Using PBEsol in VASP, we determine the share of Br replaced by I at which K2PtBr4 (P4/mmm) attains a maximum zone-centre vibration frequency of 191 cm⁻¹, to within 2 cm⁻¹. We compute this quantity only at 0, 25, 50, 75 and 100 %.

At 75 %, the calculation yields 211 cm⁻¹. Being too high, this result needs a second run to indicate the direction. At 100 %, we obtain 190 cm⁻¹. The run at 100 % gives 190 cm⁻¹ and meets the target of 191 cm⁻¹, after two runs in total.